We look for a crystal among 9 crystals that contain platinum with an elastic constant C13 of 37.2 GPa, to within 1.0 GPa. Each run covers one candidate, with PBE+D3(BJ) in VASP 6.6.1.

For each candidate, the formation energy from earlier calculations is listed below.

```json
[
  {"candidate": "Pt3Te2 (I4/mmm)", "formation energy (eV/atom)": -0.060},
  {"candidate": "PtPb2 (I4/mmm)", "formation energy (eV/atom)": -0.076},
  {"candidate": "TiPtSe3S (P3m1)", "formation energy (eV/atom)": -0.784},
  {"candidate": "PtTeSe (P3m1)", "formation energy (eV/atom)": -0.384},
  {"candidate": "PtSeS (P-3m1)", "formation energy (eV/atom)": -0.401},
  {"candidate": "ZrPtS4 (P3m1)", "formation energy (eV/atom)": -1.043},
  {"candidate": "PtSn2S6 (P-3m1)", "formation energy (eV/atom)": -0.498},
  {"candidate": "Pt2SnS6 (P-31m)", "formation energy (eV/atom)": -0.493},
  {"candidate": "PtPBr (P3m1)", "formation energy (eV/atom)": -0.296}
]
```

In earlier results for crystals that contain platinum, the elastic constant C13 is mostly higher where the formation energy is higher. This is used to pick candidates.

1. We start with PtTeSe. Its elastic constant C13 comes out as 48.8 GPa.
2. Above target. The next candidate, TiPtSe3S, has a lower formation energy of -0.784 eV/atom and gives 24.8 GPa.
3. Linear estimate from the last two results: formation energy about -0.577 eV/atom. Nearest remaining: PtSn2S6, with -0.498 eV/atom, giving 19.9 GPa.
4. With PtSn2S6, the value moved away from the target despite the guide, so formation energy does not account for everything. Further candidates follow. Since the value is too low, we pick PtSeS, whose formation energy is higher at -0.401 eV/atom. The result is 37.9 GPa.

That matches the target of 37.2 GPa, so this crystal is the one sought. The search ends after four runs.